### Which of the crystals that contain nickel meets a set density of states near the Fermi level

Which of 10 crystals that contain nickel has a density of states near the Fermi level of 1.27 states/eV per atom, within 0.03 states/eV per atom? We calculate the density of states near the Fermi level one candidate at a time with RPBE in Elk. Structural relaxation was done separately, with PBEsol.

The candidates and their known mean atomic masses are as follows.

| candidate | mean atomic mass (u) |
|---|---|
| ZrNi (CsCl type) | 75 |
| GaNi (CsCl type) | 64 |
| AlNiCu2 (Heusler) | 53 |
| MgNi (CsCl type) | 41 |
| NiSiC (half-Heusler) | 33 |
| NiCu (R-3m) | 61 |
| NiSe (zinc blende) | 69 |
| NiRu2 (C2/m) | 87 |
| NbNiWMo (F-43m) | 108 |
| TiNiWMo (F-43m) | 97 |

The choice is guided by earlier results for crystals that contain nickel: where the mean atomic mass is higher, the density of states near the Fermi level is mostly higher as well.

We start with NiSiC, which gives 0.29 states/eV per atom. With the result too low, we turn to TiNiWMo, which has a higher mean atomic mass (97 u). Result: 1.25 states/eV per atom. That matches the target of 1.27 states/eV per atom, and the search among crystals stops here.